**Searching crystals of three elements for a wanted mean nearest-neighbour distance**

Among 11 crystals of three elements, I searched for one with a mean nearest-neighbour distance of 1.59 Å, to within 0.03 Å, calculating candidates one by one with PBEsol in GPAW. I already have the mean atomic mass for all candidates, as follows.

| candidate | structure | mean atomic mass (u) |
|---|---|---|
| Ga4PN3 | P-43m | 44.0 |
| ScBN2 | R3 | 20.9 |
| Fe2CoPd | Pmmm | 69.3 |
| Al2B3As5 | Cm | 46.1 |
| RbAgI2 | P-3m1 | 111.8 |
| Cu3Ag3Pt | Cmcm | 101.3 |
| Sc3GaC | Pm-3m | 43.3 |
| NbTeO | Cmmm | 78.8 |
| TiTaSi4 | F222 | 56.9 |
| Hg2TeS | P3m1 | 140.2 |
| CaZn5O6 | R3 | 38.6 |

In earlier results for crystals of three elements, the mean atomic mass and the mean nearest-neighbour distance mostly rise together, with a higher mean atomic mass usually meaning a larger mean nearest-neighbour distance. This guides my choice. For Al2B3As5, the first candidate, I get 2.15 Å. That is too high, so I take a crystal with a lower mean atomic mass: ScBN2, with 20.9 u. It gives 1.61 Å. I stopped here, since this crystal fits the target of 1.59 Å.